The task is to find, among 11 crystals of space group I-4m2, one with an effective hole mass of 0.47 mₑ, to within 0.08 mₑ. Each candidate needs its own LAK calculation in VASP. A separate PBE relaxation fixed the crystal structures before this step. For each candidate we already know the minimum direct gap from previous calculations, as the table shows.

```json
[
  {"candidate": "Al2Ga3As5", "minimum direct gap (eV)": 1.644},
  {"candidate": "Al5Sb3As2", "minimum direct gap (eV)": 1.638},
  {"candidate": "Al2Ga3Sb5", "minimum direct gap (eV)": 0.853},
  {"candidate": "In3AsP2", "minimum direct gap (eV)": 1.036},
  {"candidate": "La3Ti2N3O4", "minimum direct gap (eV)": 1.637},
  {"candidate": "Al2Ga3P5", "minimum direct gap (eV)": 2.267},
  {"candidate": "HfSi2GeO8", "minimum direct gap (eV)": 2.118},
  {"candidate": "YSc2InN4", "minimum direct gap (eV)": 1.401},
  {"candidate": "HfSi2SnO8", "minimum direct gap (eV)": 3.636},
  {"candidate": "Al2Ga3N5", "minimum direct gap (eV)": 3.162},
  {"candidate": "La3Ge2N3O4", "minimum direct gap (eV)": 1.587}
]
```

Past results for crystals of space group I-4m2 guide the search. In these crystals a larger minimum direct gap mostly means a larger effective hole mass.

1. The search begins with In3AsP2. The calculation yields an effective hole mass of 0.17 mₑ.
2. That is too low, so the next candidate has a larger minimum direct gap: YSc2InN4, with 1.401 eV. It gives 0.44 mₑ.

YSc2InN4 yields 0.44 mₑ and meets the target. This takes two runs in total.